The search concerns Ni3Si (Cu3Au type) and asks which strain along [111] under uniaxial stress brings its uniaxial stress to -3.098 GPa, within 0.600 GPa. The answer is obtained from PBEsol calculations in the unnamed plane-wave code. Calculations are available only at -1.6, -0.8, +0.8 and +1.6 %.

Starting at +1.6 %, the calculation gives 5.633 GPa.

More stretching needs more tensile stress, as is known. As the value so far is too high, the search continues with -0.8 %, which produces -3.011 GPa. The result meets the target of -3.098 GPa within the tolerance, so the search stops after two runs.